## Working out the biaxial strain in the (001) plane needed for a given volume per atom in TiN (rock salt)

We wanted to find the biaxial strain in the (001) plane at which TiN (rock salt) had a volume per atom of 9.53 Å³, give or take 0.02 Å³. For that we ran MEAM in LAMMPS. Only the settings -1, 0, +1 and +2 % are admissible for the calculations.

At -1 %, the starting point, the calculation gave 9.36 Å³. Since stretching a crystal usually gives it more volume, and our value was too low, we went to +1 % next. It came out at 9.68 Å³. From the last two runs, a linear estimate gave about +0.1 %. We could not run exactly there, so we took 0 % and got 9.52 Å³. That was within the tolerance, so we stopped there.